**Looking through crystals of space group I-4m2 for a target band gap**

To find, among 11 crystals of space group I-4m2, the one with a band gap of 1.047 eV, within 0.200 eV, I calculated the candidates one by one using LDA in PySCF 2.15.1. Before these calculations, the structures were relaxed with r2SCAN.

The mean atomic mass, which did not need calculating, is given for each candidate in the table below.

| candidate | mean atomic mass (u) |
|---|---|
| Sc2AsPO8 | 27.0 |
| GeBi2Te4 | 143.0 |
| In3AsP2 | 80.2 |
| Al3SbAs2 | 58.8 |
| Al3As2P | 43.6 |
| AlSb | 74.4 |
| Si4SnC5 | 29.1 |
| Zr2SiGeO8 | 34.3 |
| ZrBN2Cl | 33.1 |
| GeSb2Te4 | 118.1 |
| In3SbP2 | 88.0 |

The choice was guided by earlier results for crystals of space group I-4m2, where those with a higher mean atomic mass mostly have a smaller band gap.

The first candidate was GeSb2Te4, with a band gap of 0.000 eV. Since the result was below the target, I moved to In3SbP2, with a lower mean atomic mass of 88.0 u, and got 0.000 eV. That is too low, so next I took a crystal with a lower mean atomic mass: Al3SbAs2, whose mean atomic mass is 58.8 u. It gave 1.124 eV. That matches 1.047 eV, so this crystal is the one the search was after.